Task: tune the share of Sc replaced by In until Sc3AlN4 (Pmmm) has a lattice parameter a of 3.1865 Å, within 0.0050 Å. All runs are PBE in VASP 6.6.1. The available settings are limited to 0, 33.3, 66.7 and 100 %, and the answer must be sought among these.

First run at 33.3 %: 3.1315 Å. That falls short, but one run isn't enough to pick a direction. At 0 % we get 3.1185 Å. That went the wrong direction. Next is 100 % on the other side, which gives 3.2087 Å. A straight line through the last two runs hits the target at about 75 %. The nearest available setting is 66.7 %, which gives 3.1887 Å. That matches 3.1865 Å within the tolerance. Search finished.

Here are all the runs from above, in the order they were made:

```
share replaced (%),a (Å)
33.3,3.1315
0,3.1185
100,3.2087
66.7,3.1887
```